Target: a shear modulus of 45.5 GPa, within 3.0 GPa. Candidates: 10 crystals of space group I4/mmm that contain oxygen. Each is calculated in turn with MACE-MPA-0 in MACE.

From earlier calculations, the candidates have the following values of mean nearest-neighbour distance.

| candidate | mean nearest-neighbour distance (Å) |
|---|---|
| Ba4BiSb2AsO12 | 2.225 |
| Sr4As2O | 2.748 |
| Mg4MnO5 | 2.139 |
| Ca3Ru2O7 | 2.079 |
| Cd5Se4O | 2.593 |
| Sr4Bi2O | 2.897 |
| MgZn2CdO4 | 2.154 |
| Sr4Sb2O | 2.862 |
| TaNbAl2Pb4O12 | 2.115 |
| Sr2Mg3As2O2 | 2.460 |

For crystals of space group I4/mmm that contain oxygen, earlier results indicate that the shear modulus is mostly lower where the mean nearest-neighbour distance is larger. The search uses this to decide which candidate to try.

Run 1 is MgZn2CdO4. Its shear modulus comes out as 60.5 GPa. This is too high. The next candidate is Sr2Mg3As2O2, whose mean nearest-neighbour distance is larger, at 2.460 Å. It gives 47.9 GPa. Sr2Mg3As2O2 gives 47.9 GPa, which meets the target. Total: two runs.